Among 12 films that contain indium, I wanted to find one with an electron affinity of 3.15 eV, allowing 0.05 eV. Rather than calculating all of them, I computed the electron affinity with PBE0@PBE in GPAW for one candidate after another. The geometries come from an earlier relaxation with r2SCAN. For each candidate I already have the band gap from previous calculations, which the following table lists.

| candidate | crystal structure | film | band gap (eV) |
|---|---|---|---|
| Al2GaInN4(100) | I-4 | 11.3 Å | 2.09 |
| AlGa4InN6(010) | Cm | 14.7 Å | 3.58 |
| GaInP2(11-20) | R3m | 8.0 Å | 2.69 |
| AlGaInAs3(010) | Imm2 | 4.1 Å | 2.82 |
| InI(100) | Cmcm | 7.1 Å | 2.91 |
| AlIn2AsP2(010) | Cm | 6.2 Å | 1.95 |
| Al2InN3(110) | Cmc2_1 | 9.8 Å | 3.48 |
| NaInSe2(11-20) | R-3m | 9.9 Å | 2.56 |
| AlGaIn4N6(010) | Cm | 15.3 Å | 2.29 |
| Al2InBP4(11-20) | P3m1 | 5.6 Å | 1.76 |
| KInS2(11-20) | R-3m | 5.9 Å | 3.44 |
| Al2InP3(11-20) | P3m1 | 8.0 Å | 2.81 |

My choice is guided by earlier results for films that contain indium, in which those with a larger band gap mostly show a smaller electron affinity. A first calculation, for Al2InBP4(11-20), gives 4.16 eV. As the value is too high, I went on to AlGaInAs3(010), whose band gap of 2.82 eV is larger. The calculation gives 3.17 eV. With this, I have found the crystal sought. The search took two runs.